# On the biaxial strain in the (111) plane required for a prescribed density of PbSe (rock salt)

Calculations with MACE-MPA-0 in MACE are used to find the biaxial strain in the (111) plane at which the density of PbSe (rock salt) is 7.93 g/cm³, within 0.01 g/cm³. Runs can be performed at -1, -0.5, 0, +0.5 and +1 % and at no other settings.

A first calculation at 0 % gives 7.86 g/cm³.

The current value is too low. It is known that stretching a crystal usually lowers its density. The search therefore moves to −1 %, which yields 7.94 g/cm³.

At −1 %, the value of 7.94 g/cm³ falls within the tolerance, which concludes the search after two runs.

Interpolation between the runs places the setting for exactly 7.93 g/cm³ at about −0.875 %.